You wanted to know what biaxial strain in the (0001) plane brings the mean nearest-neighbour distance of WN (WC type) to 2.203 Å, give or take 0.001 Å. I ran PBE calculations in Quantum ESPRESSO to find out. Bear in mind that the only settings available for runs are 0, +1, +2 and +3 %.

At +1 %, the starting point, the result was 2.208 Å. Because stretching a crystal usually moves its atoms apart, a value that is too high tells you which side of the range to search. I therefore went to 0 % and got 2.203 Å. That falls within the tolerance, so no further runs were needed.